We seek the pressure at which the mean nearest-neighbour distance of Hf2SeS3 (P3m1) comes to 2.5494 Å, within 0.0020 Å. Each run is a calculation with PBE+D3(BJ) in GPAW. Calculations can be run only at the settings 0, 2, 4 and 8 GPa.

Starting at 0 GPa, we obtain 2.5622 Å. The value so far is too high. It is known that pressure usually brings the atoms closer together. The next setting is therefore 4 GPa, on the side this points to. It gives 2.5393 Å. A straight line through the last two runs reaches the target at about 2.2 GPa. The nearest available setting is 2 GPa, and it gives 2.5501 Å. With this result the target is met within the tolerance. In total the search took three runs.